The question is simple: for which pressure does the change in volume per atom of AlH3 (R-3c) come to -8.64 %, within a margin of 0.70 %? Calculations with revPBE+D3(BJ) in GPAW supply the answer. The choice is limited, as the calculations can be carried out only at 5, 10, 15 and 20 GPa.

Starting at 10 GPa, we obtain -14.83 %. This is below the target, but one run alone cannot say in which direction to move. A second run at 20 GPa gives -22.70 %. A linear estimate from the last two runs points to roughly 2.1 GPa, so the next run is at 5 GPa, the nearest available, giving -8.96 %. That is within the tolerance, so the search stops here.